We want the share of Ga replaced by In that brings the lattice parameter c of Ga2SbAs (P-4m2) to 6.13 Å, allowing 0.02 Å either way. Calculations with PBEsol in VASP 6.6.1 settle this. We can only run the calculation at 0, 25, 50, 75 and 100 %.

At 0 %, the first run gives 5.90 Å. A first run at the outermost setting gave a value that was too low. The only way to go from there is toward the other end, so we tried 25 % next and got 5.99 Å.

Drawing a straight line through the last two results puts the target at about 64 %. We run at 75 %, the closest setting available, and get 6.20 Å. A straight line through the last two runs reaches the target at about 58 %. The nearest available setting is 50 %, which gives 6.13 Å. This is close enough to the target of 6.13 Å, and the search ends after four runs.

The table below lists every run from this section in the order it was carried out.

| share replaced (%) | c (Å) |
|---|---|
| 0 | 5.90 |
| 25 | 5.99 |
| 75 | 6.20 |
| 50 | 6.13 |